# Searching crystals of space group I-4 that contain phosphorus for one with the wanted band gap

I went looking among 15 crystals of space group I-4 that contain phosphorus for one with a band gap of 1.5 eV (tolerance 0.2 eV), running GPAW with PBE on one candidate after another. The table below lists the formation energy of each candidate, which I took from earlier calculations.

| candidate | formation energy (eV/atom) |
|---|---|
| Hf2ZnGeP4 | -0.330 |
| LiGe2BiP4 | -0.052 |
| In5AsP4 | -0.256 |
| MgSi2GeP4 | -0.164 |
| AlPO4 | -2.567 |
| Mg2SiSnP4 | -0.391 |
| KGe2BiP4 | 0.053 |
| LiAlSn2P4 | -0.305 |
| MgCdGe2P4 | -0.235 |
| Al2AsPO8 | -2.239 |
| NaGe2BiP4 | 0.007 |
| ZnSi2GeP4 | -0.079 |
| Al5AsP4 | -0.604 |
| Si2GeSnP4 | 0.072 |
| Al4AsP3O16 | -2.402 |

From what we already know about crystals of space group I-4 that contain phosphorus, a smaller band gap usually comes with a higher formation energy. That guided the next pick.

The first crystal I calculated was MgCdGe2P4, which gave 1.2 eV.

Too low. Next I took Mg2SiSnP4, whose formation energy is lower (-0.391 eV/atom), and got 1.6 eV.

That makes this the crystal I was after, matching 1.5 eV closely enough.